The question is at which pressure the elastic constant C11 of InN (wurtzite) reaches 221 GPa, within 1 GPa. Calculations with PBEsol in Quantum ESPRESSO answer it. Only the settings 0, 1.5, 3 and 4.5 GPa are available for runs.

The first setting is 0 GPa. It yields 216 GPa.

Run 1 used the outermost setting. The value was below the target. Settings past this end do not exist. The search therefore continues inward with 1.5 GPa. This run gives 222 GPa. The condition is fulfilled. No further runs are needed.